# Finding the biaxial strain in the (0001) plane that gives W2Mo2Se5S3 (P3m1) the wanted strain normal to the plane

We looked for the biaxial strain in the (0001) plane at which the strain normal to the plane of W2Mo2Se5S3 (P3m1) comes to −0.8 %, give or take 0.1 %. All runs were done with PET-OMat-S+D3(BJ) in UPET. Keep in mind that results exist only at -1.5, -0.75, +0.75 and +1.5 %.

At −1.5 %, the first result is 0.7 %. The value so far is too high. Since a crystal that is stretched in a plane usually gets thinner across it, the next setting to try is −0.75 %, which gives 0.4 %. A linear estimate from the last two runs points to about +2.25 %. We use +1.5 %, the closest setting available, and get −0.8 %. That counts as a match for the target, and the search ends here after three runs.